The question is at which pressure the maximum zone-centre phonon frequency without LO shift of SiC (P6_3mc) reaches 1012 cm⁻¹, within 2 cm⁻¹. It is answered by calculations with Tersoff in LAMMPS 22 Jul 2025. At settings other than 0, 2.5, 5, 7.5 and 10 GPa, no runs could be done.

The search begins at 0 GPa, where the result is 974 cm⁻¹.
At the outermost setting the first result falls short of the target. The remaining candidates all lie on one side of it, so 5 GPa follows, with the result 1000 cm⁻¹.
A straight line fitted through the two latest points meets the target near 7.3 GPa. The closest setting available, 7.5 GPa, yields 1012 cm⁻¹.
With this value the tolerance is met, and the search is complete.

The runs described above are listed below in the order in which they were carried out.

```
pressure (GPa)  max. phonon at Γ, no LO shift (cm⁻¹)
0                                                974
5                                               1000
7.5                                             1012
```